Task: among 11 crystals that contain tungsten, find one with a mean nearest-neighbour distance of 2.70 Å, within 0.02 Å. I compute one candidate at a time, using PBE in VASP 6.6.1. I already have the mean atomic mass for each candidate. It is listed here:

```
candidate  structure  mean atomic mass (u)
NbWSe4          Cmmm                 98.77
ZrTiW2Si4       Pmm2                 77.39
Nb3WO8          P2/m                 49.21
NbW           P4/mmm                138.37
W3MoSi8         C2/m                 72.68
Ti3WSi4           Pm                 54.97
NbW4C5        I4/mmm                 88.83
Ti3Zn4W3        Amm2                 95.66
TaWSb2         P-6m2                152.08
Ta2CrWN2        P4mm                104.29
HfW             Cmmm                181.17
```

My choice follows earlier results for crystals that contain tungsten, in which the mean nearest-neighbour distance is mostly larger where the mean atomic mass is higher. W3MoSi8 comes first. It gives 2.61 Å. That is below the target. Next is NbW4C5, with a higher mean atomic mass of 88.83 u. Result: 2.17 Å. Against expectation, NbW4C5 ends up further from the target. Other things besides the mean atomic mass matter. I carry on. As the result falls short of the target, the search moves to a higher mean atomic mass. The next candidate, HfW (181.17 u), yields 2.86 Å. Linear estimate: the target lies near a mean atomic mass of 159.76 u. The closest remaining candidate is TaWSb2 (152.08 u), which gives 2.77 Å. A straight line through the last two results puts the target at a mean atomic mass of about 129.45 u. Of those left, NbW comes nearest, at 138.37 u. It gives 2.70 Å. This is the crystal I was looking for.